The target is a mean nearest-neighbour distance of 2.212 Å, within 0.020 Å, among 14 crystals of three elements. Each candidate is calculated separately with r2SCAN in the unnamed code. Each candidate comes with a known mean atomic mass, listed below.

```
candidate         mean atomic mass (u)
CaTiN2 (P-6m2)                   28.99
SiGe9Sn2 (Cm)                    76.60
Ta7NbN8 (P-6m2)                  91.98
AlIn2N3 (P6_3mc)                 49.77
Ga7Sb3As4 (R3m)                  82.36
SrPt2Si (P6_222)                126.47
TiTa3C4 (Pm-3m)                  79.85
AlIn2P3 (Imm2)                   58.26
CaPd5Se (P4/mmm)                 93.02
AlWSe4 (Cmmm)                    87.78
Zr2N2O (I4/mmm)                  45.29
NiAuF6 (P3)                      46.21
Co3InN (Pm-3m)                   61.13
LaInAs (I4_1md)                 109.55
```

The choice is guided by earlier results for crystals of three elements: where the mean atomic mass is higher, the mean nearest-neighbour distance is mostly larger as well.

1. The first candidate is CaPd5Se, with a mean nearest-neighbour distance of 2.638 Å.
2. This is more than the target, which points toward a lower mean atomic mass. NiAuF6, with 46.21 u, gives 1.945 Å.
3. Linear estimate from the last two results: a mean atomic mass of about 64.25 u. Next is Co3InN, nearest at 61.13 u, giving 2.069 Å.
4. Through the last two results, a straight line meets the target near a mean atomic mass of 78.34 u. TiTa3C4, with 79.85 u, is closest of those left and gives 2.216 Å.

The search therefore ends here with the crystal sought.